We look for the biaxial strain in the (001) plane that brings the in-plane stress of Sc3Al2N5 (Immm) to 4.90 GPa, with a tolerance of 0.50 GPa. Each run uses PET-OMat-S in UPET 0.3.1. For this task, you pick your runs from -1, -0.5, +0.5 and +1 % and from nothing else.

Run one uses +0.5 % and returns 2.38 GPa. So far the result is too low. We know that more stretching needs more tensile stress. This tells us which side to search, and the next run uses +1 %, which gives 4.72 GPa. The value is within the tolerance, and the search ends after two runs.